# Among crystals of four elements, a crystal with the right effective electron mass

Calculations with PBE+D3 in SIESTA 5.4.2, one candidate at a time, are used to find which of 8 crystals of four elements has an effective electron mass of 0.21 mₑ, allowing 0.01 mₑ. All values refer to crystal structures that were relaxed beforehand with PBE. Each candidate's minimum direct gap has been calculated before, and those values are collected below.

```
candidate           minimum direct gap (eV)
Cd3TeSeS (Imm2)                         0.6
AlCuNCl (P3m1)                          2.0
ZnCdHgS3 (Cm)                           0.8
MgZn2CdTe4 (Pm)                         1.3
MgZn2CdO4 (R3m)                         0.6
AlGaIn2S6 (Cm)                          1.3
ZnAl6SiN8 (Pm)                          3.9
Al2Ga3InN6 (P-4m2)                      1.5
```

The choice is guided by a trend seen in earlier results for crystals of four elements: those with a larger minimum direct gap mostly have a larger effective electron mass as well. The search starts with MgZn2CdTe4, which gives 0.10 mₑ. Since the value is below the target, the search moves to a crystal with a larger minimum direct gap, namely AlCuNCl (2.0 eV), which gives 0.37 mₑ. Drawing a straight line through the two latest results suggests a minimum direct gap of roughly 1.6 eV. The nearest remaining candidate is Al2Ga3InN6, at 1.5 eV, which yields 0.19 mₑ. The search closes here with nothing found. The results so far, read together with the rule that guided each choice, place the wanted minimum direct gap between 1.5 eV and 2.0 eV. No candidate left to try lies in that range, and the closest any result came was Al2Ga3InN6's 0.19 mₑ.